There are 12 crystals of two elements to choose from. The aim is an elastic constant C11 of 100 GPa, within 10 GPa. Candidates are calculated one after the other with PET-OMat-S in UPET. The following table lists the volume per atom of the candidates. Each value is taken from earlier calculations.

```
candidate  structure  volume per atom (Å³)
ZrAg5          F-43m                18.835
Sr4Pb3         I-43d                38.407
CuSn2       fluorite                22.865
Co4W            I4/m                11.554
Ta2Cu         P4/mmm                18.052
Ge3Pb           P3m1                28.623
CaAg       CsCl type                25.755
ZnAu5            R32                17.522
Nb2C       CdI2 type                14.305
Co4N           Pm-3m                10.287
Ag3Rh          P-6m2                16.688
NiCu       CsCl type                11.239
```

Among crystals of two elements, a larger volume per atom mostly goes with a lower elastic constant C11. Earlier results show this. We use it to choose the next candidate.

The first candidate is CaAg. Its elastic constant C11 comes out at 50 GPa.

This result is too low. A crystal with a smaller volume per atom is tried next. That is CuSn2, with a volume per atom of 22.865 Å³. It gives 104 GPa.

This value is close enough to 100 GPa. The search is complete after two runs.